**The pressure required for a chosen mean nearest-neighbour distance in Zr2HfO6 (P-3m1)**

Find the pressure for which the mean nearest-neighbour distance of Zr2HfO6 (P-3m1) is 2.164 Å, to within 0.001 Å. The mean nearest-neighbour distance comes from PBEsol calculations in SIESTA 5.4.2. The available settings are 0, 2, 4 and 8 GPa. There are no runs at any other setting.

The first run is at 0 GPa and gives 2.185 Å. Current value: too high. The physics says that pressure usually brings the atoms closer together, so the next setting is 4 GPa, and it yields 2.174 Å.

A linear estimate from the last two runs gives about 7.6 GPa. The closest available setting is 8 GPa, and it gives 2.164 Å. Inside the tolerance. The search finishes after three runs.